The search covers 10 crystals of four elements. Its aim is a volume per atom of 45.439 Å³, within 0.700 Å³. Each step is one calculation with r2SCAN in VASP. The following table lists each candidate with its mean atomic mass.

| candidate | mean atomic mass (u) |
|---|---|
| CsPbIBr2 (P4/mmm) | 125.4 |
| ZnCuSn4O10 (Amm2) | 47.7 |
| Al2In2SbAs3 (Pmm2) | 78.8 |
| CaLi2ZrAs4 (P4mm) | 55.6 |
| Ga4As2BrCl (Pm) | 68.0 |
| In4Sb2AsP (P3m1) | 101.1 |
| VInAg2O5 (P4mm) | 51.3 |
| Cd2SiSnAs4 (Aem2) | 83.9 |
| Ti2AlSi2Ge (C2) | 41.9 |
| SiGeC4N8 (P-43m) | 18.6 |

This search draws on earlier results for crystals of four elements. In those, the volume per atom was mostly larger when the mean atomic mass was higher. The next candidate is chosen accordingly. The first candidate is Ga4As2BrCl. Its volume per atom comes out as 27.525 Å³. A result that is too low calls for a higher mean atomic mass. The candidate CsPbIBr2 has 125.4 u. It yields 45.018 Å³. This result meets the target of 45.439 Å³. The search ends with this crystal.